Of 9 crystals that contain chlorine, I want the one whose effective electron mass is 0.55 mₑ, within 0.02 mₑ. Calculations with AM05 in SIESTA are done for one candidate at a time.

The following table shows the band gap of the candidates, as obtained in earlier calculations.

| candidate | band gap (eV) |
|---|---|
| Ca3BiCl3 (Pm-3m) | 1.82 |
| CsClO3 (R3m) | 4.95 |
| K4I3Cl (Pm-3m) | 4.26 |
| CaClF (P4/nmm) | 5.77 |
| Rb2SnCl6 (Fm-3m) | 2.30 |
| Ag2SnBr4Cl2 (I4/mmm) | 1.07 |
| Rb2TeCl6 (Fm-3m) | 2.49 |
| CuAg2TeS3Cl (Cm) | 0.98 |
| CsGeCl3 (cubic perovskite) | 0.82 |

For crystals that contain chlorine, those whose band gap is larger have mostly had an effective electron mass that is larger as well, according to earlier results. That guides which candidate comes next.

I start with CsClO3, which gives 1.45 mₑ. The result is above the target. I turn to a crystal with a smaller band gap, CsGeCl3 (0.82 eV), which gives 0.16 mₑ. The last two results, on a straight line, call for a band gap near 2.07 eV. Rb2SnCl6 comes closest with 2.30 eV and gives 0.55 mₑ. So this is the crystal that fits the target of 0.55 mₑ. The search ends after three runs.